### Biaxial strain in the (001) plane as a means to set the maximum atomic spin moment of VBe12 (I4/mmm)

For VBe12 (I4/mmm), the maximum atomic spin moment is to reach 0.416 μB, within 0.008 μB. The biaxial strain in the (001) plane needed for this is found with PBEsol calculations in SIESTA 5.4.2. Values can be obtained at -1, -0.5, 0, +0.5 and +1 %, but not in between.

Starting at 0 %, the value is 0.383 μB.
This is below the target. A second run, at −0.5 %, is needed to find the direction. It gives 0.334 μB.
A straight line through the last two points crosses the target at about +0.34 %. The run at +0.5 %, the nearest setting, gives 0.417 μB.
This is within the tolerance. The search ends here.